This section asks which share of Ge replaced by Si gives GeSn (Imm2) a formation energy of 0.0870 eV/atom, within 0.0050 eV/atom, and answers it with PBE calculations in VASP. Calculations can be done at 0, 25, 50, 75 and 100 % and at no other setting.

The first run, at 0 %, gives 0.0609 eV/atom. A value that is too low at the outermost setting leaves a single direction open. The search therefore continues with 50 % and obtains 0.1089 eV/atom. By a linear estimate from the last two runs, the target lies at about 27 %. The next run is at 25 %, the nearest available setting, and gives 0.0893 eV/atom. The result lies close enough to 0.0870 eV/atom, so the search stops after three runs.